Using PET-OMat-S in UPET, we calculated the maximum zone-centre phonon frequency without LO shift of one candidate at a time, looking among 12 crystals that contain indium for a value of 595.2 cm⁻¹ within 20.0 cm⁻¹.

The mean atomic mass of each candidate was already known and was listed in the table below.

<table>
<tr><th>candidate</th><th>structure</th><th>mean atomic mass (u)</th></tr>
<tr><td>In2AgAuSn2</td><td>P-6m2</td><td>128.65</td></tr>
<tr><td>YAlIn2N4</td><td>Cm</td><td>50.19</td></tr>
<tr><td>In2BN3</td><td>P3m1</td><td>47.08</td></tr>
<tr><td>ScInN2</td><td>I-42d</td><td>46.95</td></tr>
<tr><td>Ga2In2SbAs3</td><td>Pm</td><td>89.45</td></tr>
<tr><td>In7As2P5</td><td>Imm2</td><td>79.18</td></tr>
<tr><td>GaIn7Sb7N</td><td>Cm</td><td>108.74</td></tr>
<tr><td>Sc4AlInFe2</td><td>Pmmm</td><td>54.16</td></tr>
<tr><td>Al2Ga3InN6</td><td>P-4m2</td><td>38.50</td></tr>
<tr><td>AlIn2AsN2</td><td>Pm</td><td>59.93</td></tr>
<tr><td>TiInAs2</td><td>P3m1</td><td>78.13</td></tr>
<tr><td>Ga3InSb2As2</td><td>Amm2</td><td>89.67</td></tr>
</table>

Among crystals that contain indium, earlier results showed that the maximum zone-centre phonon frequency without LO shift was mostly lower where the mean atomic mass was higher. The search followed this trend.

We began with GaIn7Sb7N and obtained 505.3 cm⁻¹.

Since the value was below the target, the search moved to a lower mean atomic mass with Ga3InSb2As2, at 89.67 u, which gave 219.3 cm⁻¹.

The result for Ga3InSb2As2 moved away from the target, against the rule of thumb, so mean atomic mass was not all that counted. The search went on. Since the value was below the target, the search moved to a lower mean atomic mass with Sc4AlInFe2, at 54.16 u, which gave 308.1 cm⁻¹.

The value lay below the target, so the search moved to a lower mean atomic mass. For Al2Ga3InN6, with 38.50 u, the calculation gave 751.1 cm⁻¹.

The linear estimate from the last two runs was a mean atomic mass of about 44.01 u. Among the crystals left, ScInN2, at 46.95 u, was nearest, and its calculation gave 587.3 cm⁻¹.

With the value inside the tolerance around the target of 595.2 cm⁻¹, this crystal was the answer, found after five runs.